The aim was to find which of 10 germanium-doped crystals that contain tellurium had a substitution energy of 0.51 eV, within 0.07 eV. The substitution energy was calculated for one candidate at a time with PBEsol in the unnamed code.

Each candidate's distance to the site's neighbours, known from previous calculations, is shown in the table below.

\begin{tabular}{lrrr}
\hline
candidate & crystal structure & defect & mean distance to neighbours (Å) \\
\hline
Sb3AsTe2Se3S & Cm & Ge-doped, cell of 30 atoms & 2.79 \\
Ga3Te4 & I4\_1/amd & Ge-doped, cell of 28 atoms & 2.89 \\
AlAgTe2 & I-42d & Ge-doped, cell of 32 atoms & 2.49 \\
InTe & rock salt & Ge-doped, cell of 32 atoms & 3.01 \\
In2SnTe & I-42d & Ge-doped, cell of 32 atoms & 2.65 \\
Ga2Ag2TeS3 & C2 & Ge-doped, cell of 32 atoms & 2.48 \\
GaBiTeO6 & P312 & Ge-doped, cell of 54 atoms & 1.91 \\
Mg2InAgTe4 & I-42m & Ge-doped, cell of 32 atoms & 2.75 \\
CdTe & wurtzite & Ge-doped, cell of 36 atoms & 2.61 \\
In4CuAg3Te8 & P-4 & Ge-doped, cell of 32 atoms & 2.76 \\
\hline
\end{tabular}

Among germanium-doped crystals that contain tellurium, earlier results had shown that the substitution energy was mostly lower where the distance to the site's neighbours was larger. The candidates were picked with this in mind.

The calculation for Ge-doped CdTe, taken first, gave 2.80 eV. The result was too high. Next came Ge-doped InTe, with a larger distance to the site's neighbours of 3.01 Å, which gave 0.49 eV. This crystal met the target within the tolerance, so the search ended here.